**Searching among crystals that contain germanium for a chosen shear modulus**

Among 12 crystals that contain germanium, the aim is to find one with a shear modulus of 118.7 GPa, within 4.0 GPa. The shear modulus is calculated with SevenNet-l3i5 in SevenNet, one candidate at a time.

Earlier calculations give the volume per atom of each candidate. The values are listed below.

| candidate | structure | volume per atom (Å³) |
|---|---|---|
| Hf2Co4SiGe3 | Amm2 | 14.31 |
| Hf2SiGeO8 | Pmmm | 10.78 |
| Hf2SiGeO8 | Cmmm | 10.76 |
| CuGeP2 | I-42d | 19.15 |
| Co2Pd2Si3Ge | Pm | 13.76 |
| Co6Si5Ge | Pmm2 | 11.37 |
| Si2Ge3Sn3 | Cm | 26.71 |
| Co4SiGe3 | Cm | 13.11 |
| WMo2Si2Ge4 | C2/m | 14.88 |
| NbSi4Ge6Sn | C222 | 23.58 |
| Li2ZnGeSe2S2 | Fmm2 | 22.02 |
| Ni3Pd3Si2Ge | P-6 | 13.11 |

For crystals that contain germanium, the shear modulus has mostly decreased as the volume per atom increased in earlier results. The choice of the next candidate follows this pattern.

The calculation begins with Hf2Co4SiGe3 and yields 39.7 GPa. Too low a value calls for a smaller volume per atom. The candidate Hf2SiGeO8 (Cmmm), with 10.76 Å³, is calculated next and gives 118.4 GPa. This is the crystal that was looked for. No further candidate needs to be examined.